The question here is which of 12 crystals that contain zinc has a mean nearest-neighbour distance of 2.40 Å, to within 0.01 Å. We calculate the mean nearest-neighbour distance for one candidate at a time with rev-vdW-DF2 in VASP 6.6.1. The following table lists the candidates together with their mean atomic mass, known beforehand.

```
candidate   structure  mean atomic mass (u)
ZnSn2O3          P4mm                  58.5
ZnSn3O4           R3m                  60.7
ZnGe2SnO4        I4mm                  49.2
TiZnPbO4         I4mm                  54.9
YZnTlC2         P-4m2                  76.5
ZnHgSe2         P-4m2                 106.0
Zn2CdSn3O6       P4mm                  57.9
MgZn2CdO4        P4mm                  41.4
ZnGeCS           Pmm2                  45.5
ZnCdSn2O4        Imm2                  59.9
ZnCdCuO3         P4mm                  48.2
ZnGe2SnO4          Cm                  49.2
```

Among crystals that contain zinc, a higher mean atomic mass has mostly gone with a larger mean nearest-neighbour distance in earlier results. We use this to choose the next candidate.

1. The first candidate is ZnGeCS, and its mean nearest-neighbour distance comes out as 2.08 Å.
2. The value falls short of the target, which points to a higher mean atomic mass. The next candidate is YZnTlC2, with 76.5 u, giving 2.40 Å.

This is the crystal we were looking for, so the search ends here.